Task: find the pressure at which the volume per atom of ScInSeO2 (P2/m) reaches 15.10 Å³, within 0.10 Å³. Calculations use PBEsol in VASP. Runs are possible at 0, 5, 10, 15 and 20 GPa only.

The first run is at 0 GPa. It gives 16.68 Å³. The last result was too high. The next step follows because pressure lowers the volume per atom. It is 5 GPa, which gives 15.78 Å³. A linear estimate puts the target near 8.8 GPa. The run at 10 GPa, the nearest available, gives 15.11 Å³. This falls within the tolerance, and the search is done.